The lattice parameter c of GaInSbAs (R3m) was to be brought to 20.9593 Å, within 0.0400 Å, by choice of the pressure. The runs used PBE in VASP. No runs were possible between or beyond the listed settings, which were 0, 2, 4 and 6 GPa.

The first run, at 6 GPa, gave 20.7663 Å.

With the value so far too low, the search moved to the side indicated by the physics, because pressure usually shortens the lattice parameters. The run at 4 GPa gave 20.9679 Å.

The result fell within the tolerance, and no further runs were needed.